## The biaxial strain in the (110) plane at which Ti2Ta2NbCo5 (P4/mmm) reaches the wanted density of states near the Fermi level

In this part we want to find the biaxial strain in the (110) plane at which the density of states near the Fermi level of Ti2Ta2NbCo5 (P4/mmm) reaches 1.050 states/eV per atom, within 0.004 states/eV per atom. To answer this we ran calculations with r2SCAN in VASP 6.6.1. The structures we used were relaxed beforehand with a different method, PBEsol. Only the settings -3, -1.5, 0, +1.5 and +3 % were possible for the runs.

We started at -1.5 % and got 1.089 states/eV per atom. The result is too high. With only one point the direction is unclear, so we checked 0 % as well: 1.084 states/eV per atom. We moved in the right direction, just not far enough. Going on to +1.5 % gives 1.052 states/eV per atom. That is within the tolerance, so the search stops here.